Setting the biaxial strain in its plane to reach a target mean nearest-neighbour distance in W2Mo2Te4Se3S (single layer)

We sought the biaxial strain in its plane at which the mean nearest-neighbour distance of W2Mo2Te4Se3S (single layer) reaches 2.5596 Å, within 0.0005 Å. The mean nearest-neighbour distance was calculated with r2SCAN in VASP. Only 0, +0.5, +1 and +1.5 % are available as settings for the runs.

The run at 0 % gives 2.5562 Å. The current result is too low. Because stretching a crystal usually moves its atoms apart, the search moved to +0.5 %, which gave 2.5595 Å. This lies within the tolerance, which ends the search after two runs.